## Search for the strain along [001] under uniaxial stress that gives AlRu (CsCl type) the wanted density

Using UPET with PET-OMAD-S, a series of runs for AlRu (CsCl type) was made to locate the strain along [001] under uniaxial stress that gives a density of 8.14 g/cm³ to within 0.01 g/cm³. At -3.6, -2.4, -1.2 and 0 %, and at no other setting, runs could be performed.

Starting at 0 %, the calculation yields 8.08 g/cm³.

So far the result is too low, and stretching a crystal usually lowers its density. The search therefore moves to -1.2 %, where the value is 8.11 g/cm³.

A straight line through the last two runs reaches the target at about -2.4 %. The nearest available setting is -2.4 %, which gives 8.14 g/cm³.

That is close enough to 8.14 g/cm³, and the search concludes after three runs.